At what biaxial strain in the (0001) plane does Al2FeF9 (P-3m1) get a volume per atom of 13.084 Å³, within 0.030 Å³? Calculations with PET-OMat-S in UPET answer that. Settings other than -2, -1, 0, +1 and +2 % could not be run, so only those values are covered.

A first run at 0 % yields 12.979 Å³. The value so far is too low. Since stretching a crystal usually gives it more volume, the next setting to try is +1 %, which gave 13.101 Å³. That is within tolerance of the target, so the search stops here.